This brief looks for the share of In replaced by Al at which In8Te2Se3S3 (P3m1) has a lattice parameter a of 3.90 Å, to within 0.02 Å. The calculations use PBE+D3(BJ)+SOC and are run with the unnamed code. For reference, the available settings are 0, 12.5, 50, 75 and 100 %, and no others.

At 0 %, the first calculation yields 4.06 Å.

A value above the target at the outermost setting leaves settings on one side only. The next, 50 %, yields 3.89 Å.

That is close enough to the target of 3.90 Å, and the search stops here.